Finding a crystal with a given band gap among crystals of space group R3

We search 10 crystals of space group R3 for one with a band gap of 2.7 eV, within 0.2 eV, computing candidates one by one with r2SCAN in the unnamed code. Below, each candidate is listed with its volume per atom from earlier calculations.

```
candidate,volume per atom (Å³)
Li2NbBiO6,11.002
Y2AlGaO6,10.558
ScAl3O6,9.208
MgHfAl2O6,9.703
LuGaIn2O6,12.086
Al4Pt3Ir,14.399
Zn4Si3GeO12,8.649
Ti3Cu2P6TeO24,12.725
ScGa5N6,11.843
KLiNbSbO6,11.959
```

Guiding the search is a trend seen earlier in crystals of space group R3, whose members with a larger volume per atom mostly show a smaller band gap.

First up is MgHfAl2O6: 5.9 eV. Too high. Moving to a larger volume per atom, we try LuGaIn2O6 (12.086 Å³) and get 2.7 eV. With this result, the crystal that was looked for is found after two runs.